At which share of Pd replaced by Ir does the shear modulus of Pd (fcc) come to 142.9 GPa, within 9.0 GPa? This is determined here with PBE calculations carried out in VASP. Only the settings 0, 25, 50, 75 and 100 % are available for the runs.

Starting at 0 %, the calculation returns 42.2 GPa. With the first run at an extreme setting and its value too low, all remaining choices lay on one side. Of these, 25 % was taken next. Its result was 84.4 GPa. A linear estimate from the last two points puts the target at roughly 60 %. The next run is therefore made at 50 %, the nearest available setting, and gives 115.0 GPa. The last two runs define a straight line that crosses the target at about 73 %. Of the available settings, 75 % is closest, and it yields 140.5 GPa. This result lies close enough to the target, so no further runs are needed.

The runs discussed so far are summarised in the table below, which keeps the order in which they were performed.

| share replaced (%) | shear modulus (GPa) |
|---|---|
| 0 | 42.2 |
| 25 | 84.4 |
| 50 | 115.0 |
| 75 | 140.5 |